This section searches for the biaxial strain in the (0001) plane that gives GaSe (R3m) an effective hole mass of 0.244 mₑ, within 0.005 mₑ, using r2SCAN+D3(BJ) in VASP. Calculations are available only at the following settings: -1.2, 0, +1.2 and +2.4 %.

At 0 %, the first calculation gives 0.314 mₑ. Since the result is too high and a single point says nothing about the direction, we add a run at +1.2 %, which gives 0.285 mₑ. From a straight line through the last two points, the target should lie near +2.9 %. The nearest setting we can use is +2.4 %, and it gives 0.246 mₑ. This meets the target within the tolerance, and the search is complete after three runs.

All runs described so far are summarized below, listed in the order they were performed.

```
strain (%)	hole mass (mₑ)
0	0.314
1.2	0.285
2.4	0.246
```